### AlGa2InO6 (Cm): search over biaxial strain in the (010) plane for a target in-plane stress

The question was at which biaxial strain in the (010) plane the in-plane stress of AlGa2InO6 (Cm) came to -5.2 GPa, within 0.5 GPa. This was answered by PBEsol calculations in VASP 6.6.1. Runs were possible only at -1.5, -0.75, +0.75 and +1.5 %.

The first run, at +0.75 %, gave 2.4 GPa. So far the result was too high. It is known that more stretching needs more tensile stress. On that basis -0.75 % was chosen next. It gave -2.5 GPa. A linear estimate placed the target at about -1.58 %. The run was made at -1.5 % instead, as the nearest possible setting, and gave -5.0 GPa. That met the target within the tolerance. The search was closed after three runs.

Runs, in the order made:

| strain (%) | in-plane stress (GPa) |
|---|---|
| 0.75 | 2.4 |
| -0.75 | -2.5 |
| -1.5 | -5.0 |